To find the share of Si replaced by P at which the lattice parameter a of SiC (P3m1) comes to 3.095 Å (within 0.001 Å), I ran SevenNet-l3i5 calculations in SevenNet. Runs were only possible at 0, 2.86, 5 and 20 %, so the answer is limited to those points.

I began at 2.86 % and got 3.092 Å. That is too low, and one run doesn't show which way to go, so the second run is at 20 %. It gives 3.073 Å. From a linear estimate through the last two runs, the target should be near 0.2 %. The closest available setting, 0 %, gives 3.095 Å. With that, the target is met within tolerance and no further runs are needed.